**Substitution energy among silver-doped crystals**

The question addressed here is which of 14 silver-doped crystals has a substitution energy of 5.98 eV, within 0.20 eV. The substitution energy is calculated for one candidate at a time with r2SCAN in the unnamed code.

The table below lists the distance to the site's neighbours of every candidate, taken from earlier calculations.

| candidate | crystal structure | defect | mean distance to neighbours (Å) |
|---|---|---|---|
| Zn2SiSnO6 | R3 | Ag-doped, cell of 40 atoms | 2.152 |
| GaN | zinc blende | Ag-doped, cell of 32 atoms | 2.178 |
| Cd2SnSeS2 | I4mm | Ag-doped, cell of 30 atoms | 2.811 |
| Cu3PSe4 | Pmn2_1 | Ag-doped, cell of 32 atoms | 2.620 |
| Ir3W | P6_3/mmc | Ag-doped, cell of 24 atoms | 2.770 |
| BaTiO3 | Amm2 | Ag-doped, cell of 40 atoms | 2.106 |
| AlPt | P2_13 | Ag-doped, cell of 32 atoms | 2.686 |
| CdSnP2 | I-42d | Ag-doped, cell of 32 atoms | 2.494 |
| Cd8Au5 | I-43m | Ag-doped, cell of 26 atoms | 3.055 |
| WN | WC type | Ag-doped, cell of 36 atoms | 2.360 |
| TaC | rock salt | Ag-doped, cell of 54 atoms | 2.345 |
| MgZnSe2 | R3m | Ag-doped, cell of 28 atoms | 2.633 |
| ZnTe | wurtzite | Ag-doped, cell of 36 atoms | 2.738 |
| MgCu2GeTe4 | I-42m | Ag-doped, cell of 40 atoms | 2.756 |

Earlier results for silver-doped crystals show that those with a larger distance to the site's neighbours mostly have a lower substitution energy, and this tendency guides the choice of candidates.

For Ag-doped WN, the first candidate, the substitution energy is found to be 0.36 eV. Because this value is below the target, the next calculation concerns Ag-doped BaTiO3, whose distance to the site's neighbours is smaller, at 2.106 Å. It returns 11.37 eV. The last two results, taken along a straight line, suggest a distance to the site's neighbours near 2.230 Å. Among those not yet calculated, Ag-doped GaN comes closest at 2.178 Å. Its result is 5.98 eV. This crystal is therefore the one sought, and the search concludes.